The aim is the biaxial strain in the (0001) plane at which ScInAg2O4 (P-3m1) has a density of 6.594 g/cm³, within 0.010 g/cm³. Runs with PBEsol in Quantum ESPRESSO 7.5 are used to find it. Runs are available only at -1, 0, +1 and +2 %.

The run at 0 % comes first and gives 6.495 g/cm³.

It is known that stretching a crystal usually lowers its density. The value so far being too low, -1 % was chosen next and gave 6.592 g/cm³. This lies within the tolerance of the target, so the search ends.